**Target volume per atom for AuBiCl4 (Cmmm): a search over pressure**

This workflow looks for the pressure that brings the volume per atom of AuBiCl4 (Cmmm) to 25.0 Å³, allowing a deviation of 0.2 Å³, and answers the question with revPBE+D3(BJ) calculations in CP2K 2026.2. Runs are possible only at the following settings: 0, 1.5, 3 and 6 GPa.

The initial run is made at 0 GPa and returns 28.4 Å³.
The latest result is too high. The next setting is taken from the side indicated by the fact that pressure lowers the volume per atom, so the search proceeds to 1.5 GPa, where the value is 27.1 Å³.
The linear estimate from the last two runs is about 3.9 GPa. Taking the nearest available setting, 3 GPa, the calculation gives 26.3 Å³.
A linear estimate based on the last two runs gives about 5.4 GPa, and the run at the nearest available setting, 6 GPa, results in 25.0 Å³.
This result lies within the tolerance around the target of 25.0 Å³, so the search stops here after four runs.